The question was what pressure brings the volume per atom of Hf2TiO6 (I4/mmm) to 9.83 Å³, give or take 0.02 Å³. I searched for the answer with PET-OMAD-S in UPET. Of all the settings, only 0, 4, 8 and 12 GPa are open to me for runs.

The first calculation was at 4 GPa. It came out at 9.97 Å³. The value so far was too high. Since pressure lowers the volume per atom, I knew which side to go to, and the next run at 8 GPa gave 9.83 Å³. Close enough to the target, so I stopped here.